The strain along [1-100] under uniaxial stress is sought at which Ge7Pb (P3m1) has a volume per atom of 26.267 Å³ within 0.030 Å³. Each run is a PBE calculation in Quantum ESPRESSO 7.5. Settings other than 0, +1.2, +2.4 and +3.6 % are not available.

At +2.4 %, the first result is 26.462 Å³.

The current value is too high. It is known that stretching a crystal usually gives it more volume, so the search moves to +1.2 % and obtains 26.285 Å³. This meets the target within the tolerance, and no further runs are needed.